The aim is to find which of 11 crystals of space group P3m1 that contain nitrogen has a band gap of 3.07 eV, to within 0.09 eV. The band gap is calculated for one candidate at a time with rSCAN in GPAW 26.7.0. The crystal structures were relaxed beforehand with PBEsol. Each candidate's mean atomic mass is available beforehand and is given in the table.

```
candidate,mean atomic mass (u)
GaIn2N3,57
AlGaSbN,58
YAl4BN6,24
YGa3N4,44
Y2AlGa3N6,42
In4PN3,67
YGa4BN6,39
AlIn2N3,50
AlGa2InAs2N2,57
Al2GaInN4,37
Sc2AlN3,26
```

The choice is guided by earlier results for crystals of space group P3m1 that contain nitrogen: in these, the band gap is mostly smaller where the mean atomic mass is higher. The first candidate is Y2AlGa3N6, with a band gap of 1.53 eV. Too low, so Sc2AlN3 is chosen next for its lower mean atomic mass of 26 u. Its result is 3.09 eV. That matches the target of 3.07 eV, and the search stops after two runs.